## Search among crystals that contain gallium for a given estimated Vickers hardness

Among 12 crystals that contain gallium, which one reaches an estimated Vickers hardness of 7.0 GPa within 0.2 GPa? PET-OMAD-S calculations in UPET 0.3.1 test one candidate at a time.

Earlier calculations give the bulk modulus of each candidate:

| candidate | bulk modulus (GPa) |
|---|---|
| Al3GaAs2P2 (Pm) | 74.1 |
| Ga4As3N (P-43m) | 82.0 |
| Ga2SbP (P3m1) | 60.8 |
| Ga5InAs4P2 (Pm) | 65.9 |
| AlGaIn4Sb6 (P3m1) | 43.7 |
| Al2GaAsP2 (I-4m2) | 76.2 |
| Ga4AsPN2 (P-42m) | 110.4 |
| GaAl3As4 (R3m) | 66.5 |
| Ga3InSb4 (P-4m2) | 46.0 |
| Al3Ga2In2As7 (I-4m2) | 62.1 |
| Ga2In5Sb7 (R3m) | 42.3 |
| Ga6AsPN4 (P3m1) | 120.7 |

Earlier results for crystals that contain gallium show that those with a higher bulk modulus mostly have a higher estimated Vickers hardness. This guides the choice among the candidates.

The first candidate is Ga2In5Sb7, with an estimated Vickers hardness of 3.2 GPa. To raise the result, a crystal with a higher bulk modulus is taken: Ga4As3N (82.0 GPa). Its result is 6.9 GPa. This crystal meets the target of 7.0 GPa within the tolerance and is the one that was looked for.